We are looking for a crystal among 8 films that contain tellurium whose electron affinity is 3.665 eV, to within 0.020 eV. Each candidate is calculated with SCAN in VASP 6.6.1, one after the other. We did not relax the structures with the same method. They had been relaxed with r2SCAN before these calculations. Earlier calculations already give the band gap for every candidate. These values are collected here.

```
candidate          crystal structure    film  band gap (eV)
Ge2Sb2Te5(010)                    Cm  12.0 Å           0.49
SrTe(001)                  rock salt  13.4 Å           2.27
Hg3TeS2(11-20)                  P3m1   8.8 Å           0.84
Cd2HgTe2Se(11-20)               P3m1   4.5 Å           1.76
Ag4TeSe(010)                      Pc   4.3 Å           1.54
Cs2TeI6(111)                   Fm-3m   6.7 Å           1.93
Cd2TeSe(11-20)                  P3m1   8.9 Å           1.81
CdPb4Te4S(11-20)                 R3m   4.4 Å           1.37
```

Among films that contain tellurium, a larger band gap has mostly gone together with a smaller electron affinity in earlier results. That trend helps decide which candidate to try next.

The first candidate is SrTe(001), and its electron affinity comes out as 2.465 eV.

This falls short of the target. A candidate with a smaller band gap is needed, and CdPb4Te4S(11-20), with a band gap of 1.37 eV, gives 3.662 eV.

That matches the target of 3.665 eV within the tolerance, and the search ends after two runs.